To find the strain along [0001] under uniaxial stress at which Si7GeSnC7 (P3m1) has a volume per atom of 11.93 Å³ within 0.01 Å³, runs at several settings are calculated with PBEsol in VASP. Calculations are available only at -1, -0.5, 0, +0.5 and +1 %.

A first run at 0 % yields 11.97 Å³.

So far the value is too high. It is known that stretching a crystal usually gives it more volume, and this points to −1 % as the next setting. The calculation there gives 11.90 Å³.

A linear estimate from the two latest runs gives about −0.57 %. Running at −0.5 %, the closest available setting, yields 11.93 Å³.

The target is reached within the tolerance, and the search finishes here.

Each of the runs described so far appears in the table below, in the order in which it was carried out.

| strain (%) | volume per atom (Å³) |
|---|---|
| 0 | 11.97 |
| −1 | 11.90 |
| −0.5 | 11.93 |